Which pressure brings the lattice parameter c of Si2CO6 (C2) to 5.023 Å, within 0.006 Å, was established by successive PBEsol calculations with VASP. Only the settings 0, 2.5, 5 and 10 GPa can be examined, as the runs are restricted to these values.

At 0 GPa, the initial run yields 5.092 Å. It is known that pressure usually shortens the lattice parameters. As the result so far was too high, the search continued with 5 GPa, yielding 5.021 Å. That result falls within the tolerance, which brought the search to an end. By interpolation, the value would equal 5.023 Å precisely at approximately 4.86 GPa.